Using HSE06 in VASP, we look for the strain along [110] under uniaxial stress that brings the transverse strain of SrWO4 (I4_1/a) to 0.86 %, within 0.09 %. We're limited here, because the only settings available for a run are -3, -1.5, +1.5 and +3 %.

The first run is at +3 %, and it comes out at -0.85 %.

The value so far is too low, and since a crystal that is stretched in one direction usually shrinks across it, the next setting to try is -1.5 %, which gives 0.44 %.

A straight line through the last two runs reaches the target at about -3.0 %. The nearest setting we can use is -3 %, and it gives 0.91 %.

That result is within the tolerance, and the search ends.